Out of 10 films with (001) faces, which one has an ionisation energy of 4.787 eV within 0.070 eV? Candidates are calculated one at a time with PBE in VASP to answer this. Before these calculations, all structures had been relaxed with PBEsol. Earlier calculations already give the band gap for every candidate, as listed here:

```
candidate       crystal structure                    film  band gap (eV)
Ca3In2As4(001)               Pnnm                   8.7 Å            0.4
SnSO(001)                   P2_13                  11.5 Å            1.1
GeTe(001)               rock salt                  10.7 Å            0.5
Sc2SnO5(001)                    –  10 Å, O at the surface            3.3
RuP4(001)                     P-1                  11.6 Å            0.2
Cd2P3I(001)                  C2/c                   7.4 Å            0.3
Si(001)                   diamond        21.7 Å, H-capped            0.8
SiO2(001)                P4_12_12                   7.0 Å            3.5
CsI(001)                rock salt                  15.3 Å            4.0
SiGeN2O(001)                 P2_1                   4.8 Å            2.5
```

Earlier results for films with (001) faces show that those with a larger band gap mostly have a higher ionisation energy, which helps guide the choice of the next candidate.

1. Starting with Ca3In2As4(001), the calculation gives 4.039 eV.
2. The result is too low, so a crystal whose band gap is larger comes next. That is SnSO(001) (1.1 eV), which gives 6.200 eV.
3. The last two results, joined by a straight line, suggest a band gap of about 0.6 eV. That makes GeTe(001) the next choice, with 0.5 eV, and it returns 4.627 eV.
4. Following a linear estimate based on the last two results, a band gap near 0.6 eV should hit the target. Among the candidates left, Si(001) (0.8 eV) is nearest and gives 4.801 eV.

Since this meets the target value 4.787 eV, the search is finished.